The search covers 13 crystals that contain copper. The goal is a density of 3.422 g/cm³, within 0.300 g/cm³. Each candidate is calculated in turn with PBEsol in the unnamed plane-wave code.

The mean atomic mass of each candidate is listed below. These values are already known.

```
candidate           mean atomic mass (u)
Ni2Cu5 (C2/m)                         62
NiCu2Pt (I4/mmm)                      95
Al4Cu3 (C2/m)                         43
Cu3AgO2 (R-3m)                        55
InCu6Sn (Fm-3m)                       77
VCuHI2 (P2/m)                         74
Cu2AgSbSe4 (I-42m)                    84
AlCu6Rh (P-6m2)                       64
KCuO (I4/mmm)                         40
TiCu2Mo (P-6m2)                       68
CdCu3SiSnO8 (R3m)                     41
AlCuPt2 (P3m1)                       120
Co3Cu3Sn2 (R-3m)                      76
```

Earlier results on crystals that contain copper give a trend. Where the mean atomic mass is higher, the density is mostly higher. The choice of candidate follows it.

First comes Cu3AgO2, with a density of 6.652 g/cm³. That is too high. The next candidate has a lower mean atomic mass. It is KCuO, at 40 u, and it gives 3.409 g/cm³. This is the crystal that was sought. The search ends.